Uniaxial stress of ZrCu (CsCl type) as a function of strain along [110] under uniaxial stress

We want the strain along [110] under uniaxial stress that brings the uniaxial stress of ZrCu (CsCl type) to -0.62 GPa. A deviation of up to 0.06 GPa is accepted. The runs use PET-OMat-S, in UPET. We can only run the calculations at -1, -0.5, +0.5 and +1 %.

At +0.5 %, the starting point, the value is 0.33 GPa. So far the value is too high. Since more stretching needs more tensile stress, the search moves to -0.5 %. The result is -0.31 GPa. A straight line through the last two runs reaches the target at about -0.98 %. The nearest setting available is -1 %. It gives -0.65 GPa. The target is met, so the search finishes.